Aim: find the biaxial strain in the (001) plane at which Ba2Sr2RuMoO8 (Amm2) has a band gap of 0.171 eV (tolerance 0.010 eV). Method: r2SCAN, run in the unnamed code. Structures were relaxed beforehand with PBE. Calculations are limited to the settings -2, -1, 0, +1 and +2 %.

Starting at +2 % gives 0.398 eV. An end setting was used first and its value is too high. Only one side is left to search, and 0 % comes next, with 0.288 eV.

A straight line through the last two runs reaches the target at about -2.1 %. Nearest available setting is -2 %, which gives 0.169 eV. This meets the target. Setting -2 %, result 0.169 eV, after three runs.